**LuOs3B2 (P6/mmm): matching a target strain normal to the plane by varying the biaxial strain in the (10-10) plane**

We searched for the biaxial strain in the (10-10) plane that gave LuOs3B2 (P6/mmm) a strain normal to the plane of −0.78 %, within 0.10 %. The calculations used PBEsol in the unnamed plane-wave code. We could run the calculations at -1.6, -0.8, +0.8 and +1.6 % and at no other settings.

A first run at +1.6 % came out at −1.43 %. We had a value that was too low. The physics was clear: a crystal that is stretched in a plane usually gets thinner across it. So −0.8 % came next. Its result was 0.76 %.

A straight line through the last two runs reached the target at about +0.89 %. The nearest available setting was +0.8 %. It gave −0.73 %. This lay within the tolerance of the target, so we stopped.